Calculations with r2SCAN+rVV10+SOC in the unnamed code are used to find the biaxial strain in the (0001) plane at which Sc3Ga2InN6 (P3m1) has a volume per atom of 10.65 Å³, within 0.03 Å³. Calculations can be performed at -3.6, -2.4, -1.2 and 0 % only.

Starting at 0 %, the run returns 10.84 Å³. The current value is too high. Since stretching a crystal usually gives it more volume, the next run uses -1.2 %, which gives 10.64 Å³. That lies within the tolerance, which ends the search. An interpolation between the runs puts the exact target of 10.65 Å³ near -1.14 %.